Finding the biaxial strain in the (0001) plane that gives AlN (wurtzite) a target density

I searched for the biaxial strain in the (0001) plane that gives AlN (wurtzite) a density of 3.232 g/cm³, accepting a deviation of 0.007 g/cm³. All runs used r2SCAN with VASP 6.6.1. No settings other than -1, 0, +1 and +2 % can be used for the runs.

At 0 %, the calculation gives 3.277 g/cm³. At this point the result is too high. It is known that stretching a crystal usually lowers its density, so the search moves to +1 %. This gives 3.231 g/cm³. This agrees with 3.232 g/cm³ within the tolerance, so no further runs are needed. Exactly 3.232 g/cm³ would be expected at about +0.98 %, by interpolation between the runs.